The formation energy of AgAu2Pt3 (Amm2) as a function of the share of Pt replaced by Pd

We look for the share of Pt replaced by Pd that brings the formation energy of AgAu2Pt3 (Amm2) to 0.0137 eV/atom, with a tolerance of 0.0030 eV/atom. The calculations use PBEsol as implemented in VASP. The choice is restricted to the settings 0, 33.3, 66.7 and 100 %, since runs are possible at these values only.

A first calculation at 66.7 % yields −0.0268 eV/atom. That falls short of the target, but with one point we cannot say which way to move. A run at 33.3 % gives −0.0003 eV/atom. The last step went the right way but not far enough, so we continue to 0 %. It gives 0.0132 eV/atom. The result falls within the tolerance, which completes the search in three runs.